Question: which of 10 crystals that contain magnesium has an elastic constant C44 of 39 GPa, within 2 GPa? The elastic constant C44 is calculated with PET-OMat-S in UPET 0.3.1, one candidate at a time. Earlier calculations give the following values of the volume per atom for the candidates.

```
candidate   structure  volume per atom (Å³)
Mg3ZnN          Pm-3m                  15.7
Mg2CdSn2S5     I4/mmm                  21.7
MgBe3Te4        P-43m                  25.6
Mg5HgTeSe5       P3m1                  28.8
Mg5TeS4         I-4m2                  25.1
MgSnPbS3         P3m1                  23.2
MgWN2        P6_3/mmc                   9.9
CaMgTeSe          R3m                  26.6
GdMgCo4         F-43m                  14.5
Mg2GaTl         F-43m                  23.0
```

For crystals that contain magnesium, earlier results indicate that the elastic constant C44 is mostly lower when the volume per atom is larger. This is used to select candidates.

Mg5TeS4 is taken first. Result: 23 GPa. The value is below the target. The next candidate, MgSnPbS3, has a smaller volume per atom (23.2 Å³) and gives 40 GPa. With a deviation from 39 GPa inside the tolerance, this crystal is the one sought.